Using PBEsol in VASP, we calculate the mean nearest-neighbour distance of In2Cu (I4/mcm) at several settings of the shear strain between [001] and [100], looking for the one that gives 2.7353 Å within 0.0010 Å. Runs are available at 0, +1.5, +3 and +4.5 % and at no other settings.

A first calculation at 0 % yields 2.7536 Å.

The value from the first run, made at the end of the range, is too high. The remaining settings all lie on one side, so +3 % comes next. It yields 2.7357 Å. This result is close enough to the target, so the search stops after two runs.